### Selection among crystals that contain germanium by density

Objective: identify which of 14 crystals that contain germanium has a density of 5.937 g/cm³, within 0.300 g/cm³. The density is calculated with PBEsol in the unnamed plane-wave code, one candidate at a time. Known mean atomic mass for all candidates:

| candidate | structure | mean atomic mass (u) |
|---|---|---|
| TiGeO4 | Pmmm | 30.7 |
| MnRuGe | P6_3/mmc | 76.2 |
| Ge2Pb3C | Cm | 129.8 |
| Si2Ge3Sn5 | R3m | 86.8 |
| Ba2GeO4 | Pnma | 58.8 |
| Zr3GeO8 | Cmmm | 39.5 |
| Pt2SiGe | P4mm | 122.7 |
| Sc2GeSnO7 | Cm | 35.7 |
| Si2Ge2SnC | I-4m2 | 55.4 |
| TaW3Si4Ge4 | Cm | 94.6 |
| InAuPdGe | P3m1 | 122.7 |
| MgGeS3 | R-3 | 38.6 |
| GeTe | rock salt | 100.1 |
| SiGe4 | Imm2 | 63.7 |

For crystals that contain germanium, earlier results show that those with a higher mean atomic mass mostly have a higher density. The next candidate is chosen on this basis.

GeTe is calculated first. Its density is 6.451 g/cm³.

The result is above the target, so the next candidate has a lower mean atomic mass: TaW3Si4Ge4, at 94.6 u. It gives 10.941 g/cm³.

The rule of thumb fails for TaW3Si4Ge4, whose result moved away from the target. The mean atomic mass is not the sole influence. Further candidates follow. To bring the value down, a crystal with a lower mean atomic mass is taken: Sc2GeSnO7, at 35.7 u. Its result is 4.469 g/cm³.

Joining the last two results by a straight line gives a mean atomic mass of roughly 49.1 u for the target. The closest candidate left is Si2Ge2SnC, with 55.4 u. It gives 4.888 g/cm³.

The last value is too low. Moving to a higher mean atomic mass, the next candidate is Ba2GeO4, with 58.8 u. It gives 5.884 g/cm³.

This crystal is the one sought. The search is complete.